The task is to find, among 10 crystals of space group C2/m, a crystal with a volume per atom of 31.26 Å³ within 0.80 Å³. We calculate one candidate after another with PBE, using the unnamed code. Before the search, we collect the known mean atomic mass of every candidate in a table.

```
candidate,mean atomic mass (u)
Ta2H3,73
B2P,18
Bi,209
La4H,111
Hf3C2,112
Nb,93
GeSn2Te4,117
Ru4B,83
AlNi,43
Hf2C5,60
```

To choose the next candidate, I rely on earlier results for crystals of space group C2/m: those with a higher mean atomic mass mostly have a larger volume per atom.

We begin the search with Ta2H3. Its volume per atom comes out as 8.73 Å³.

To raise the result, we look for a crystal with a higher mean atomic mass. Bi, at 209 u, gives 31.50 Å³.

That is close enough to 31.26 Å³, and the search ends with this crystal.